**Matching a chosen elastic constant C44 within crystals that contain bismuth**

Of 9 crystals that contain bismuth, one is sought whose elastic constant C44 is 11.8 GPa, within 1.0 GPa. Runs use PET-OMat-S in UPET, one candidate after another.

Earlier calculations give the mean nearest-neighbour distance of each candidate, as listed below.

| candidate | structure | mean nearest-neighbour distance (Å) |
|---|---|---|
| Ag5Bi | R32 | 2.98 |
| ThBi | CsCl type | 3.42 |
| Sc2AlBiO6 | R3 | 2.02 |
| GaIn2BBi4 | P3m1 | 2.72 |
| InCuAuBi | P3m1 | 2.72 |
| AlFeBi2O6 | R3 | 2.02 |
| LaPb2BiO6 | R-3 | 2.27 |
| Sn6BiAs3 | R-3m | 2.96 |
| KNa2Bi | Heusler | 3.46 |

Among crystals that contain bismuth, a larger mean nearest-neighbour distance has mostly gone with a lower elastic constant C44 in earlier results. The search uses this as a guide, within crystals that contain bismuth. The search starts with Ag5Bi, whose elastic constant C44 comes out at 21.7 GPa. Since the value is too high, ThBi is chosen for its larger mean nearest-neighbour distance of 3.42 Å. Its result is 26.4 GPa. ThBi does not follow the guide: its result is further off. Mean nearest-neighbour distance alone does not decide the matter, and the search continues. Since the value is too high, KNa2Bi is chosen for its larger mean nearest-neighbour distance of 3.46 Å. Its result is 12.3 GPa. That result meets the target of 11.8 GPa, and the search stops after three runs.